### Finding the strain along [001] under uniaxial stress that gives SiO2 (Pna2_1) a chosen band gap

At what strain along [001] under uniaxial stress does the band gap of SiO2 (Pna2_1) come to 7.40 eV, give or take 0.01 eV? This search answers the question with HSE06 calculations run in VASP 6.6.1. All calculations start from structures previously relaxed with PBEsol. Runs are available at 0, +1.2, +2.4 and +3.6 % and at no other settings.

A first calculation at 0 % returns 7.49 eV. With the first run at a limit of the range and its value too high, the remaining choices all lie on one side. The run at +1.2 % yields 7.46 eV.

The linear estimate from the last two runs is about +3.6 %. The nearest setting we can use is +3.6 %, and it gives 7.34 eV. Fitting a straight line through the last two runs, we expect the target near +2.4 %. The closest setting available is +2.4 %, and there the result is 7.40 eV. With this result inside the tolerance, we stop after four runs.